Target: a change in volume per atom of -1.8 % ± 0.1 % for Sr2TiSnO6 (Fm-3m). Parameter varied: pressure. Method: rigid-ion Morse, LAMMPS 22 Jul 2025. The protocol allows calculations at 1.5, 3, 4.5 and 6 GPa and at no intermediate or further settings.

The first run is made at 1.5 GPa and gives -0.9 %.

The first run used an end setting of the range and its result was too high, so only settings on one side remain. The next is 3 GPa, which gives -1.8 %.

That lies within the tolerance, and no further runs are needed.